### The defect formation energy of point defects in crystals that contain niobium and a search for a set value

The task is to find which of 15 point defects in crystals that contain niobium has a defect formation energy of 2.2 eV, to within 0.3 eV. We work through the candidates one by one. The calculations use PET-OMat-S in UPET.

For each candidate, the maximum shift of a host atom is already known from earlier calculations. The table shows these values.

| candidate | crystal structure | defect | max. shift of a host atom (Å) |
|---|---|---|---|
| Ta2NbSi6 | C222 | Nb-on-Ta antisite, cell of 36 atoms | 0.01 |
| Ta2Nb2AsP3 | Cm | P vacancy (site 3 of 3), cell of 23 atoms | 0.07 |
| NbP | I4_1md | Nb interstitial, cell of 37 atoms | 2.09 |
| Nb3Sb | P4_2/mmc | Nb-on-Sb antisite, −2.4% biaxial strain in the (001) plane, cell of 32 atoms | 0.04 |
| Ta6NbCu2Ru5 | Pm | Cu-on-Ru antisite (site 5 of 5), cell of 28 atoms | 0.05 |
| Hf2Ta3Nb3C8 | Cm | Hf-on-Nb antisite (site 1 of 3), cell of 32 atoms | 0.02 |
| TaNb2Ru9 | P4/mmm | Nb vacancy, cell of 23 atoms | 0.16 |
| NbCu3S4 | P-43m | Nb vacancy, cell of 31 atoms | 0.18 |
| HfNbCN | R3m | N vacancy, cell of 27 atoms | 0.06 |
| TiNbB2 | Amm2 | H interstitial, cell of 29 atoms | 0.05 |
| Ta2Nb4AsP5 | Cm | Nb vacancy (site 2 of 4), cell of 35 atoms | 0.05 |
| Hf2Nb3WN6 | P3m1 | W-on-Hf antisite (site 1 of 2), cell of 48 atoms | 0.05 |
| Nb2FePtSn2 | I-42d | Nb-on-Fe antisite, cell of 24 atoms | 0.15 |
| NbMo3CN3 | P3m1 | Nb-on-Mo antisite (site 1 of 3), cell of 32 atoms | 0.06 |
| TaNbN2 | P-3m1 | N vacancy (next to 6 Nb), cell of 31 atoms | 0.03 |

The choice was guided by earlier results for point defects in crystals that contain niobium. In that group, those with a larger maximum shift of a host atom mostly have a higher defect formation energy.

The first candidate is the Nb-on-Ta antisite in Ta2NbSi6. Its defect formation energy comes out as -0.2 eV. This is too low. So we pick a crystal with a larger maximum shift of a host atom: the Nb vacancy in NbCu3S4, with 0.18 Å. It gives 5.7 eV. A straight line through the last two results puts the target at a maximum shift of a host atom of about 0.08 Å. Of the crystals left, the P vacancy in Ta2Nb2AsP3 comes closest, at 0.07 Å. It gives 4.4 eV. The result is above the target. The next candidate should have a smaller maximum shift of a host atom. We choose the Hf-on-Nb antisite in Hf2Ta3Nb3C8, at 0.02 Å. It gives -1.1 eV. The value is too low, so the next crystal needs a larger maximum shift of a host atom. We try the N vacancy in HfNbCN (0.06 Å) and get 2.1 eV. That matches the target of 2.2 eV within the tolerance. The search ends with this crystal.